For NaI (rock salt), the pressure is to be found at which the longitudinal speed of sound equals 3.03 km/s within 0.02 km/s. Runs are made with PET-OMAD-S in UPET. The available settings are restricted to 0, 0.5, 1, 1.5 and 2 GPa.

Starting at 0 GPa, the calculation yields 2.67 km/s. At the outermost setting used in the first run, the value came out too low, which leaves only the settings on one side. Of these, 0.5 GPa is taken next and gives 2.84 km/s. From a straight line through the two latest points, the target is expected at about 1.06 GPa. A run at 1 GPa, the nearest possible setting, gives 2.93 km/s. A straight line through the last two runs reaches the target at about 1.56 GPa. The nearest available setting, 1.5 GPa, gives 3.04 km/s. Agreement with the target within the tolerance is reached, and the search is closed, four runs having been made.